## Screening crystals that contain indium by minimum direct gap

The question was which of 13 crystals that contain indium has a minimum direct gap of 0.79 eV, to within 0.09 eV. I calculated the minimum direct gap for one candidate at a time with r2SCAN in VASP 6.6.1. The candidates' formation energies, from calculations done earlier, are set out in this table:

| candidate | structure | formation energy (eV/atom) |
|---|---|---|
| Al2GaInSb4 | P-4m2 | -0.2353 |
| ScGa2InS6 | P-3m1 | -0.9935 |
| NaInS2 | I-42d | -1.0757 |
| YScIn2N4 | I-4m2 | -0.9903 |
| In4AsP3 | Amm2 | -0.3707 |
| Sc3InB2N6 | C2 | -0.9041 |
| KInO2 | R-3m | -1.5277 |
| Sc6GaInN8 | C2 | -1.6375 |
| Al3GaIn2Sb3As3 | Cm | -0.3191 |
| Na3In2CoO6 | C2/m | -1.7679 |
| KLi2InF6 | Fm-3m | -2.5871 |
| AlGa2In3Sb6 | C222 | -0.2276 |
| In6Se7 | P2_1/m | -0.6405 |

I chose candidates with one trend in mind: in earlier results for crystals that contain indium, those with a higher formation energy tend to have a smaller minimum direct gap.

1. The first candidate was Sc6GaInN8, with a minimum direct gap of 1.36 eV.
2. With the result too high, I turned to KInO2, which has a higher formation energy (-1.5277 eV/atom), and obtained 1.36 eV.
3. Since the result is above the target, I picked NaInS2, whose formation energy is higher, at -1.0757 eV/atom. It came out at 2.54 eV.
4. With NaInS2 the search went backwards, despite the rule of thumb, so the formation energy evidently isn't everything. Being above the target, this pointed towards a higher formation energy, so I took AlGa2In3Sb6 next, with a formation energy of -0.2276 eV/atom, and got 0.30 eV.
5. Drawing a straight line through the two latest results gives about -0.4131 eV/atom for the formation energy. In4AsP3, at -0.3707 eV/atom, is the nearest of the remaining crystals, and its result was 0.74 eV.

This crystal fits the target, so no further candidates needed checking.